**Biaxial strain in the (100) plane as a means to set the volume per atom of MgZnO2 (P-4m2)**

PW91 calculations with SIESTA 5.4.2 locate the biaxial strain in the (100) plane giving MgZnO2 (P-4m2) a volume per atom of 12.333 Å³ (tolerance 0.020 Å³). Calculations are available only at -1.6, -0.8, 0, +0.8 and +1.6 %.

At +1.6 %, the result is 12.565 Å³. The current value is too high, and stretching a crystal usually gives it more volume. The search therefore moves to +0.8 %, with 12.439 Å³. From a straight line through the last two points, the target lies near +0.13 %. The run at 0 %, closest to it, yields 12.324 Å³. This is within tolerance of the target, and no further runs are needed.